### A search of crystals of space group P6_3mc for a specified density

This section identifies a crystal among 12 crystals of space group P6_3mc whose density equals 7.5 g/cm³ within 0.2 g/cm³. Each candidate is calculated in turn with CHGNet 0.3.0+D3(BJ) in the chgnet package.

The candidates and their known mean atomic mass are as follows.

| candidate | mean atomic mass (u) |
|---|---|
| WTeSe | 130.14 |
| SnS2 | 60.94 |
| MoSeS | 68.99 |
| SnC | 65.36 |
| SiC | 20.05 |
| H4NF | 6.17 |
| SnO2 | 50.24 |
| HgS | 116.33 |
| SnSe2 | 92.22 |
| ZnTe | 96.49 |
| SnSeS | 76.58 |
| MoTeSe | 100.84 |

Earlier results for crystals of space group P6_3mc show that those with a higher mean atomic mass mostly have a higher density, and this guides the choice of candidates.

SnSeS comes first, with a calculated density of 5.4 g/cm³. The value falls short of the target. We therefore choose HgS, whose mean atomic mass is higher at 116.33 u, and obtain 7.5 g/cm³. This crystal is therefore the one we look for, and the search ends.